We sought the biaxial strain in the (001) plane at which the volume per atom of GaP (zinc blende) reached 20.748 Å³ to within 0.030 Å³, using PBE+D3 calculations in Quantum ESPRESSO. The available runs covered -0.75, 0, +0.75 and +1.5 % and no other settings.

At +0.75 %, the first result was 20.657 Å³.
Because stretching a crystal usually gives it more volume, and the value so far was too low, we moved to +1.5 %. It gave 20.824 Å³.
Between the neighbouring settings +0.75 % and +1.5 % the result passed the target of 20.748 Å³, but both values were outside the tolerance. We therefore recorded +1.5 %, whose value of 20.824 Å³ was closest, and noted that a straight line between the two results reached the target at about +1.16 %.